### Reaching a target density of states near the Fermi level in Ti (fcc) through the thickness of a film with (110) faces

To find the thickness of a film with (110) faces at which Ti (fcc) has a density of states near the Fermi level of 1.508 states/eV per atom (within 0.003 states/eV per atom), I ran PBEsol calculations in VASP 6.6.1. Calculations can only be done at 4.3, 8.6, 12.9 and 17.2 Å.

A first calculation at 12.9 Å returns 1.630 states/eV per atom. Too high, and one result says nothing about the direction. The next run, at 8.6 Å, gives 1.515 states/eV per atom. That moved toward the target without reaching it, so the next run is at 4.3 Å. It gives 1.508 states/eV per atom. With this result inside the tolerance, the search is complete after three runs.

All runs mentioned so far are collected below in the order they were run.

| thickness (Å) | DOS within 0.2 eV of the Fermi level (states/eV per atom) |
|---|---|
| 12.9 | 1.630 |
| 8.6 | 1.515 |
| 4.3 | 1.508 |